Using PBE in VASP, we searched for the biaxial strain in the (110) plane that brings the density of BaZrO3 (cubic perovskite) to 6.11 g/cm³, with a tolerance of 0.01 g/cm³. Our runs are restricted to -1.6, -0.8, 0, +0.8 and +1.6 %, which means any answer must come from among these points.

We began at +1.6 % and obtained 5.91 g/cm³. The value obtained so far was too low, and since stretching a crystal usually lowers its density, the search moved to 0 %, which gave 6.04 g/cm³. Drawing a straight line through the two most recent results puts the target near -0.86 %. We therefore chose -0.8 %, which is as close as the settings allow, and found 6.11 g/cm³. Since this is within the tolerance, the search was complete.